Adjusting biaxial strain in the (0001) plane to reach a target Fermi velocity in WMo2 (CdI2 type)

At which biaxial strain in the (0001) plane does WMo2 (CdI2 type) have a Fermi velocity of 7.33 ×10⁵ m/s, to within 0.01 ×10⁵ m/s? Calculations with LDA+SOC in FLEUR MaX-R8.1 are used to answer this. These results rest on structures relaxed earlier with r2SCAN. The available settings are -1, -0.5, 0, +0.5 and +1 %, and runs at settings in between are not possible.

The search begins at 0 %, which gives 7.26 ×10⁵ m/s. Next comes +1 %, because the value is too low and one run alone does not tell which way to go. This gives 7.09 ×10⁵ m/s. Following a linear estimate from the last two results, the target lies near -0.41 %, so the next run is at -0.5 %. It gives 7.33 ×10⁵ m/s. That is close enough to 7.33 ×10⁵ m/s, and the search stops after three runs.